Finding the biaxial strain in the (0001) plane that gives ZrHf2Se6 (P-3m1) the wanted minimum direct gap

Problem: at which biaxial strain in the (0001) plane does the minimum direct gap of ZrHf2Se6 (P-3m1) reach 2.248 eV, to within 0.009 eV? We answer this with PBE0 calculations in VASP 6.6.1. Before the calculations, all structures were relaxed with a different method, PBE+D3(BJ). Keep in mind that calculations are available only at -1.2, 0, +1.2 and +2.4 %, so the answer has to be one of these settings.

Starting at -1.2 %, we find 2.438 eV. Result of the first run, at an extreme setting: too high. Settings on one side are therefore excluded, and 0 % is run next. It gives 2.419 eV.

The last step went the right way but not far enough, so we go further, to +1.2 %. This gives 2.333 eV. Fitting a straight line to the last two results suggests +2.4 %. Rounding to the nearest available setting, we run +2.4 % and get 2.250 eV. This is within the tolerance, so the search stops here.